The question is which strain along [1-100] under uniaxial stress brings the minimum direct gap of Zn2Cd3Se2S3 (R3m) to 0.899 eV, within 0.007 eV. Calculations with PBEsol in VASP answer it. The set of possible settings is limited to -4.5, -3, -1.5 and 0 %.

Run one is at 0 %. It gives 1.042 eV. The first setting lay at the edge of the range. The resulting value was too high. The search could only continue in one direction. It continued with -1.5 %. The value there is 0.997 eV. Fitting a straight line to the last two points puts the target at about -4.8 %. The run at -4.5 %, the nearest option, gives 0.898 eV. This meets the target of 0.899 eV within the tolerance. The search stops after three runs.